The question here is which of 9 crystals of space group Pm that contain nitrogen has a minimum direct gap of 1.7 eV, within 0.1 eV. We calculate the minimum direct gap one candidate at a time, with PBE in Quantum ESPRESSO 7.5. The structures used here were relaxed beforehand with PBEsol. The table below lists the mean atomic mass of each candidate, which is already known.

```
candidate  mean atomic mass (u)
Si2GeN4                   26.40
Si3Ge3N8                  29.59
SiGe5N8                   35.95
V3Ga3N8                   33.86
Hf3Si3N8                  52.27
GaInN2                    53.14
YInN2                     57.94
Zr3Si3N8                  33.57
GaAl3N4                   25.84
```

Previous results for crystals of space group Pm that contain nitrogen show minimum direct gap mostly decreasing as mean atomic mass increases, so the candidates are chosen with that in mind.

The first candidate is V3Ga3N8, and its minimum direct gap comes out at 0.9 eV.

Below target. Going to a lower mean atomic mass, we calculate GaAl3N4 (25.84 u) and get 3.6 eV.

From the last two results, a linear estimate gives a mean atomic mass of about 31.48 u. Si3Ge3N8, at 29.59 u, is the closest remaining candidate, and the calculation gives 3.4 eV.

That is too high, so we move to a crystal with a higher mean atomic mass: Zr3Si3N8, at 33.57 u. It gives 2.1 eV.

Summary of the search: the results so far, together with the rule that steered it, place the wanted mean atomic mass between 33.57 u and 33.86 u. None of the candidates left untried falls within those bounds, so the search ends with no match. The closest value came from Zr3Si3N8, at 2.1 eV.